Our question is which of 12 crystals of two elements has a product of resistivity and mean free path of 5.14 ×10⁻¹⁶ Ω m², allowing a tolerance of 0.40 ×10⁻¹⁶ Ω m². We calculate the product of resistivity and mean free path with PBEsol in GPAW, one candidate after another. For each candidate we also know the volume per atom from previous calculations. These values are collected in the following table.

| candidate | volume per atom (Å³) |
|---|---|
| TiSi2 (Fddd) | 13.848 |
| LuAg2 (I4/mmm) | 19.489 |
| LuBi (rock salt) | 28.806 |
| AgPb (P4/mmm) | 22.821 |
| NbC2 (P6/mmm) | 8.694 |
| NbMo3 (Cmmm) | 15.781 |
| InTl (R-3m) | 26.680 |
| PtRh (P-3m1) | 14.444 |
| AgAu (Pmma) | 16.943 |
| AuGe2 (fluorite) | 19.943 |
| NaHg2 (P6/mmm) | 23.343 |
| CoSi2 (fluorite) | 12.597 |

We can let earlier results guide the search. Among crystals of two elements, those with a larger volume per atom have mostly also shown a larger product of resistivity and mean free path.

Our first choice is LuBi. Its product of resistivity and mean free path turns out to be 48.05 ×10⁻¹⁶ Ω m². Since the result is too high, the next candidate should have a smaller volume per atom. NbC2, at 8.694 Å³, gives 4.21 ×10⁻¹⁶ Ω m². To bring the value up toward the target, we pick a crystal with a larger volume per atom, namely CoSi2 with 12.597 Å³. It yields 9.28 ×10⁻¹⁶ Ω m². At this point the search has come to an end without a match. Judging from the results so far and the rule that guided the search, the crystal we are looking for should have a volume per atom between 8.694 Å³ and 12.597 Å³. However, none of the candidates we have not yet tried falls in that range, so there is nothing left to test. The closest result we obtained was that of NbC2, at 4.21 ×10⁻¹⁶ Ω m², after three runs in total.